A target maximum zone-centre phonon frequency without LO shift among crystals that contain selenium

Suppose we want a crystal with a maximum zone-centre phonon frequency without LO shift of 377.13 cm⁻¹, give or take 6.00 cm⁻¹, among 13 crystals that contain selenium. We calculate the maximum zone-centre phonon frequency without LO shift of the candidates one by one with PBEsol, using VASP.

We begin with what earlier calculations tell us: the mean nearest-neighbour distance of every candidate, shown in the table below.

| candidate | mean nearest-neighbour distance (Å) |
|---|---|
| LiInCd2Se4 (I-42m) | 2.5673 |
| CdSe (P4_2/mnm) | 2.6133 |
| Mg4Ta2Se9 (P-3c1) | 2.5610 |
| GeSnSe4 (I-4) | 2.4022 |
| GaTlSeS (R3m) | 2.6803 |
| ZnCdSe2 (P6_3mc) | 2.4936 |
| TiSeO (half-Heusler) | 2.4508 |
| Ga2Se2S (Imm2) | 2.3035 |
| Na3CaLaSe4 (P-43m) | 2.8418 |
| Mg5TeSe4 (I-4m2) | 2.5981 |
| CaLuScTe2Se2 (P2/m) | 2.7768 |
| CuSbSe2 (R-3m) | 2.6821 |
| LiAsSe2 (C2/m) | 2.4920 |

To choose among the candidates, we relied on a trend seen in earlier results for crystals that contain selenium: a larger mean nearest-neighbour distance mostly goes with a lower maximum zone-centre phonon frequency without LO shift.

Our first choice is GaTlSeS, with a calculated maximum zone-centre phonon frequency without LO shift of 248.29 cm⁻¹. We need to bring the value up, so the next crystal should have a smaller mean nearest-neighbour distance. We pick Ga2Se2S (2.3035 Å) and get 374.39 cm⁻¹. That matches the target of 377.13 cm⁻¹, and so this crystal is the one sought. The search took two runs in total.